We sought, among 14 crystals of space group I4/mmm, a crystal with a basal-plane phonon-limited resistivity at 300 K of 33 μΩ cm to within 1 μΩ cm. Candidates were calculated one after another with r2SCAN using the unnamed code. The following table gives the Drude plasma energy of the candidates, taken from earlier calculations.

| candidate | Drude plasma energy (eV) |
|---|---|
| AlCu3 | 8.6 |
| Pt2Sn | 7.6 |
| Pt2Si | 7.4 |
| Nb2W | 7.5 |
| Pt2Ge | 7.1 |
| InAu3 | 8.3 |
| MgZr3 | 2.3 |
| W2Mo3 | 7.8 |
| NiCu2 | 6.4 |
| Hf2TiC3 | 3.3 |
| Cu3Si | 7.2 |
| BaRh2As2 | 4.1 |
| Al3Ag | 10.3 |
| WGe2 | 2.8 |

Among crystals of space group I4/mmm, a higher Drude plasma energy has mostly been found together with a lower basal-plane phonon-limited resistivity at 300 K in earlier results, and the selection of candidates was guided accordingly. The calculation for Hf2TiC3, taken first, gives 22 μΩ cm. Since the result is too low, MgZr3, whose Drude plasma energy is lower at 2.3 eV, was calculated next, giving 68 μΩ cm. Fitting a straight line to the last two points, the target corresponds to a Drude plasma energy near 3.1 eV. WGe2, at 2.8 eV, is the nearest candidate left and yields 33 μΩ cm. With the tolerance met, this crystal is identified as the one sought.